Searching crystals that contain selenium for a chosen minimum direct gap

Which of 10 crystals that contain selenium has a minimum direct gap of 1.572 eV, within 0.050 eV? To find out, we calculate the minimum direct gap with PBE+D4 in CP2K, one candidate at a time.

Earlier calculations already give the mean nearest-neighbour distance of each candidate, as listed below.

```
candidate,mean nearest-neighbour distance (Å)
Bi2SeO2 (I4/mmm),2.524
ZnCd5Se3S3 (P3m1),2.535
Zn2HgSe2S (I-4m2),2.450
In4TeSe2S (P3m1),2.687
MgZnSe2 (R3m),2.493
Zn2SeS (P-4m2),2.374
GaSe (R3m),2.462
GaInSe2 (P6_3mc),2.576
ZnIn2Se4 (I-42m),2.526
ZnCdTeSe (Pmm2),2.610
```

Among crystals that contain selenium, a larger mean nearest-neighbour distance has mostly gone together with a smaller minimum direct gap in earlier results. That helps decide which candidate to try. ZnCdTeSe goes first, and its minimum direct gap comes out at 0.593 eV. That is too low, so the next pick has a smaller mean nearest-neighbour distance: Zn2HgSe2S, at 2.450 Å. It gives 0.389 eV. So Zn2HgSe2S went the wrong way. The rule of thumb does not always hold, and the mean nearest-neighbour distance is only part of the picture. Since the value falls short, we look for a smaller mean nearest-neighbour distance and choose Zn2SeS, with 2.374 Å. Its result is 1.585 eV. That matches the target of 1.572 eV, so this crystal is the one the search was after.